Among 11 crystals that contain phosphorus, I looked for one with a maximum zone-centre phonon frequency without LO shift of 381 cm⁻¹, within 7 cm⁻¹, calculating one at a time with r2SCAN in VASP 6.6.1.

The table gives the mean atomic mass, known beforehand, for each candidate.

```
candidate           mean atomic mass (u)
AlPO4 (I-4)                         20.3
Ca3Ag3AsP2 (P-6)                    64.5
Mg4PBr5 (P-62m)                     52.8
AlGaSbP (R3m)                       62.4
AlInAsP (Pmm2)                      61.9
In3AuP2Te2 (P-4m2)                 107.3
CaCd2P2 (P-3m1)                     65.4
In4BiP3 (P-43m)                     95.1
Al3As2P (P3m1)                      43.6
Ga2InAsP2 (I-4m2)                   65.2
Al4SbAsP2 (P-42m)                   45.8
```

Among crystals that contain phosphorus, a higher mean atomic mass has mostly gone with a lower maximum zone-centre phonon frequency without LO shift in earlier results. That steered which candidate I picked next.

The first candidate was AlInAsP, and its maximum zone-centre phonon frequency without LO shift came out as 400 cm⁻¹. The value was above the target. Going to a higher mean atomic mass meant Ca3Ag3AsP2, at 64.5 u, which gave 254 cm⁻¹. That is too low, so the next candidate needed a lower mean atomic mass: AlGaSbP, with 62.4 u. It gave 379 cm⁻¹. This one fits, and the search ended after three runs.